Target: a volume per atom of 46.20 Å³, within 0.60 Å³, among 9 crystals that contain beryllium. Each candidate is calculated in turn with PBE in VASP.

For all candidates, the mean atomic mass is known beforehand:

| candidate | structure | mean atomic mass (u) |
|---|---|---|
| BeTe | Pnma | 68.3 |
| Be3Te2S | P4/mmm | 52.4 |
| BeCd3Te4 | I4/mmm | 107.1 |
| VBe2P3 | P-3m1 | 27.0 |
| Be2S3 | R-3c | 22.8 |
| BeMo | zinc blende | 52.5 |
| Be4Se3 | P-42m | 39.0 |
| Zn3BeTe4 | Cm | 89.4 |
| Be8H | P-6m2 | 8.1 |

The choice is guided by earlier results for crystals that contain beryllium: where the mean atomic mass is higher, the volume per atom is mostly larger as well.

1. The volume per atom of BeTe, the first candidate, comes out as 25.66 Å³.
2. To raise the result, BeCd3Te4 is chosen for its higher mean atomic mass of 107.1 u. It gives 46.49 Å³.

With the target of 46.20 Å³ met within tolerance, this crystal ends the search. In total, two runs were made.